Using HSE06@PBE as run in GPAW 26.7.0, calculations are performed for GaAs (zinc blende) at several values of the thickness of a film with (110) faces until its ionisation energy lies within 0.020 eV of 5.623 eV. The crystal structures were not relaxed with the method used for the properties but, in a preceding step, with r2SCAN. It should be kept in mind that the runs are restricted to the settings 4, 10, 16 and 22 Å.

The search begins at 16 Å, where the result is 5.248 eV. The result so far is too low, but with only one point the direction of change is not yet known. A second run at 22 Å gives 5.247 eV. The direction of the last step was wrong, and so the next setting is taken on the other side. At 10 Å, the calculation gives 5.280 eV. The change was in the right direction, though too small, and the setting is therefore taken further, to 4 Å. The result is 5.620 eV. This result lies close enough to the target, so no further runs are needed.